# Finding a crystal with a given elastic constant C12 among crystals with the antifluorite structure

The goal is an elastic constant C12 of 91.43 GPa, within 5.00 GPa, among 12 crystals with the antifluorite structure. Each candidate is calculated in turn, using PBEsol in Quantum ESPRESSO 7.5. The table below lists the volume per atom for each candidate, as known from earlier calculations.

| candidate | volume per atom (Å³) |
|---|---|
| In2Pt | 21.4 |
| Rh2P | 13.8 |
| Co2P | 11.0 |
| Rb2Te | 49.9 |
| Al2Ru | 16.4 |
| Fe2Ni | 13.1 |
| V2Ni | 14.0 |
| Ca2Pb | 35.5 |
| Rb2Se | 41.8 |
| Ir2P | 14.1 |
| Cd2Pt | 21.0 |
| Li2Te | 22.3 |

For crystals with the antifluorite structure, earlier results mostly pair a larger volume per atom with a lower elastic constant C12. Candidates are picked with this in mind. First up is Ca2Pb: 14.95 GPa. Below target, so we choose a smaller volume per atom. Cd2Pt (21.0 Å³) gives 92.04 GPa. With this result, the crystal that was looked for is found after two runs.